For TiNbMo2 (C2/m), the aim is a mean nearest-neighbour distance of 2.653 Å, within 0.002 Å. The question is what shear strain between [001] and [010] gets there, and LDA calculations in SIESTA 5.4.2 answer it. Here the choice is restricted: a run can be set up at 0, +1.5, +3 and +4.5 %, but nowhere else.

At 0 %, the starting point, the result is 2.686 Å.

With the first run at a limit of the range and its value too high, the remaining candidates all lie on one side. Trying +1.5 % next gives 2.675 Å.

The last two points, joined by a straight line, suggest about +4.5 %. Taking the nearest setting, +4.5 %, the result is 2.653 Å.

Close enough: the search is complete.